Selecting a crystal with a target effective hole mass from crystals that contain germanium

We searched 15 crystals that contain germanium for a crystal whose effective hole mass equals 1.5 mₑ to within 0.1 mₑ, calculating one candidate at a time with PBEsol in GPAW 26.7.0.

Earlier calculations had given the band gap of every candidate. These values are collected in the following table.

```
candidate	band gap (eV)
BaAg2GeS4 (I-42m)	0.5
Rb2Ge2I3Br3 (Cm)	0.4
PtGeO3 (Cc)	0.4
CsGeI2F (Pm)	0.9
Ge2Sn2TeSeS2 (P1)	0.3
Cs2GeSnCl6 (P4/m)	0.5
Ba2ZnGe2O7 (P-42_1m)	3.1
Tl3GeF7 (P4/mbm)	3.4
HfSi2Ge3Sn2O16 (Pmm2)	1.8
ZrSi2GeSn2N8 (Pm)	1.4
Si5Ge (Pm)	0.4
TiGe2SnO6 (P4/mmm)	1.5
GePb2Te3 (P3m1)	0.4
TiGeO4 (I-4m2)	2.5
ZrSi2GeO8 (C2/m)	3.0
```

The choice was guided by earlier results for crystals that contain germanium, in which a larger band gap mostly went with a larger effective hole mass. The first candidate was BaAg2GeS4, for which the effective hole mass came out as 0.5 mₑ. The value was below the target. A crystal with a larger band gap, HfSi2Ge3Sn2O16 at 1.8 eV, was calculated next and yielded 1.5 mₑ. With this result, the crystal that was looked for had been found.